Among 10 films that contain aluminium, we look for one with a surface energy of 1.24 J/m², within 0.02 J/m², calculating each candidate separately with EAM in LAMMPS.

The mean nearest-neighbour distance of each candidate is known from earlier calculations and is listed below.

| candidate | crystal structure | film | mean nearest-neighbour distance (Å) |
|---|---|---|---|
| TiAlCu2(110) | P4mm | 4.1 Å | 2.59 |
| Al2Cu(10-10) | CdI2 type | 12.3 Å | 2.54 |
| MgAl2(010) | Cmmm | 6.3 Å | 2.83 |
| AlCu8(110) | I4/mmm | 10.8 Å | 2.55 |
| Al2CuAg2(001) | Immm | 20.4 Å | 2.74 |
| AlCu3(111) | Cu3Au type | 4.3 Å | 2.52 |
| Al2CoNi(110) | P4/mmm | 6.0 Å | 2.43 |
| AlAg(11-20) | R-3m | 8.7 Å | 2.78 |
| Al2Cu3(001) | C2/m | 8.6 Å | 2.51 |
| Al2Ni(11-20) | P-3m1 | 9.7 Å | 2.46 |

Within films that contain aluminium, those with a larger mean nearest-neighbour distance have mostly shown a lower surface energy in earlier results, and this guides the search.

1. The search begins with Al2Ni(11-20). Its surface energy is 1.42 J/m².
2. Since the value is too high, we turn to AlCu3(111), with a larger mean nearest-neighbour distance of 2.52 Å. The result is 1.40 J/m².
3. This is too high, so a crystal with a larger mean nearest-neighbour distance is tried next: AlCu8(110), whose mean nearest-neighbour distance is 2.55 Å. It gives 1.39 J/m².
4. Too high. A larger mean nearest-neighbour distance should help, so TiAlCu2(110) (2.59 Å) comes next and yields 1.34 J/m².
5. To bring the value down, the search moves to a larger mean nearest-neighbour distance. With 2.74 Å, Al2CuAg2(001) is chosen, and it gives 1.25 J/m².

This crystal meets the target within the tolerance, which ends the search after five runs.